# Searching crystals with the rock-salt structure for a crystal with the wanted elastic constant C12

Among 10 crystals with the rock-salt structure, I look for one with an elastic constant C12 of 51 GPa, within 5 GPa, calculating one candidate at a time with SCAN in VASP. The table below lists the volume per atom of each candidate from earlier calculations.

```
candidate  volume per atom (Å³)
LiF                        7.84
KI                        43.96
NaF                       11.76
ZrN                       12.05
CsI                       58.34
CsF                       26.86
HfN                       11.35
RbF                       22.09
TaN                       10.52
NaI                       33.13
```

I let earlier results for crystals with the rock-salt structure guide the choice. In those, the elastic constant C12 is mostly lower where the volume per atom is larger.

First comes NaF. Its elastic constant C12 is -4 GPa. That is too low, so I take a crystal with a smaller volume per atom next: LiF, whose volume per atom is 7.84 Å³. It gives 51 GPa. This meets the target 51 GPa within the tolerance, and the search ends with this crystal.